# Among films that contain gallium, one crystal with the wanted ionisation energy

Calculations with r2SCAN in GPAW 26.7.0 are used to identify which of 9 films that contain gallium reaches an ionisation energy of 4.6 eV, within 0.1 eV. The candidates are treated one at a time. Each candidate's band gap is known from earlier work of this kind and is shown in the following table.

| candidate | crystal structure | film | band gap (eV) |
|---|---|---|---|
| AlGa2As3(010) | Cmc2_1 | 10.4 Å | 1.54 |
| LiGaSe2(110) | I-42d | 4.2 Å | 3.02 |
| Ga2InAs3(010) | Cmc2_1 | 3.5 Å | 2.02 |
| AlGa2SbAs2(100) | I-4m2 | 4.1 Å | 1.42 |
| GaIn2Sb2As(11-20) | P3m1 | 8.8 Å | 1.00 |
| GaIn2Sb3(010) | Imm2 | 13.5 Å | 0.54 |
| GaCuTe2(110) | I-42d | 4.2 Å | 1.48 |
| Ga6SbAs5(10-10) | P31m | 18.2 Å | 1.11 |
| Ga2SeS(110) | Pmn2_1 | 10.4 Å | 1.77 |

In films that contain gallium, as earlier calculations show, a larger band gap mostly coincides with a higher ionisation energy. The search takes this tendency as its guide.

The search starts with AlGa2SbAs2(100), which gives 5.2 eV. With the value above the target, GaIn2Sb3(010) is chosen for its smaller band gap of 0.54 eV. Its result is 4.6 eV. With this value close to 4.6 eV, the search has found its crystal after two runs.